Tuning the lattice parameter c of V2GeSn (Pmmm) through the pressure

The aim of this part of the work was to locate the pressure for which the lattice parameter c of V2GeSn (Pmmm) equals 4.55 Å within a tolerance of 0.01 Å. The calculations were carried out with PET-OMat-S in UPET. Since runs are possible only at 0, 4, 8 and 12 GPa, the answer is restricted to these values.

The first calculation, at 0 GPa, gives 4.68 Å.

It is known that pressure usually shortens the lattice parameters. As the current result was too high, this pointed to 8 GPa as the next setting, and the run there gave 4.55 Å. The result is thus within the tolerance, and the search concluded after two runs in total.